### Candidates from films with (100) faces with a target surface energy

Among 11 films with (100) faces, a surface energy of 1.480 J/m² (tolerance 0.080 J/m²) is sought. Each candidate is calculated in turn with PET-OMat-S+D3(BJ) using UPET 0.3.1. Candidates and their mean nearest-neighbour distance, from prior calculations:

| candidate | crystal structure | film | mean nearest-neighbour distance (Å) |
|---|---|---|---|
| Al4GaAs5(100) | Imm2 | 6.0 Å | 2.4474 |
| B3PN2(100) | Imm2 | 8.3 Å | 1.5981 |
| ZrO2(100) | P4_2/nmc | 7.1 Å | 2.0251 |
| BaCdSbF(100) | P4/nmm | 4.6 Å | 2.7025 |
| Hg5Te3Se2(100) | C2 | 15.4 Å | 2.6580 |
| TiO2(100) | Pbcn | 6.9 Å | 1.8475 |
| GaIn2Sb3(100) | I-4m2 | 9.0 Å | 2.7596 |
| HgCdTe2(100) | Pmn2_1 | 6.9 Å | 2.7969 |
| TaAs(100) | I4_1md | 3.4 Å | 2.5509 |
| LaZnSbO(100) | P4/nmm | 4.2 Å | 2.4434 |
| YSc4N5(100) | C2/m | 9.4 Å | 2.1034 |

For films with (100) faces, previous results link a larger mean nearest-neighbour distance to a lower surface energy in most cases, which informs the next choice. Starting with HgCdTe2(100) gives a surface energy of 0.290 J/m². Too low. The next choice is LaZnSbO(100), whose mean nearest-neighbour distance is smaller at 2.4434 Å. It yields 0.809 J/m². Joining the last two results by a straight line, the target corresponds to a mean nearest-neighbour distance near 1.9864 Å. Next is ZrO2(100), at 2.0251 Å, giving 1.347 J/m². The straight line through the last two results reaches the target at a mean nearest-neighbour distance of about 1.9217 Å, and TiO2(100) (1.8475 Å) is closest among those left. It gives 1.535 J/m². This is the crystal sought, and the search ends.